At what strain along [001] under uniaxial stress does Ca3SbN (Pm-3m) reach a transverse strain of −0.23 %, within 0.03 %? I worked it out with LDA calculations in VASP 6.6.1. Runs are only possible at -1.6, -0.8, +0.8 and +1.6 %, so I'll stick to those.

First I tried +0.8 %. That gives −0.13 %. So far the value is too high. We know that a crystal that is stretched in one direction usually shrinks across it, so the next setting I tried was +1.6 %. It gave −0.25 %. That is within the tolerance, so I stopped there.